Target: a volume per atom of 32.20 Å³ for ThSi (P6_3/mmc), tolerance 0.07 Å³. Variable: strain along [0001] under uniaxial stress. Calculations: PBEsol in the unnamed code. The accessible settings are limited to -3, -1.5, 0, +1.5 and +3 %.

At 0 %, the first result is 32.55 Å³. Value so far: too high. Known behaviour: stretching a crystal usually gives it more volume. Next setting: -3 %, result 31.87 Å³. The last two runs, joined by a straight line, give an estimate of about -1.5 %. The next run is at -1.5 %, the nearest setting available, and gives 32.21 Å³. The result meets the target of 32.20 Å³ within tolerance. The search ends after three runs.

Runs described above, in the order in which they were made:

```
strain (%)	volume per atom (Å³)
0	32.55
-3	31.87
-1.5	32.21
```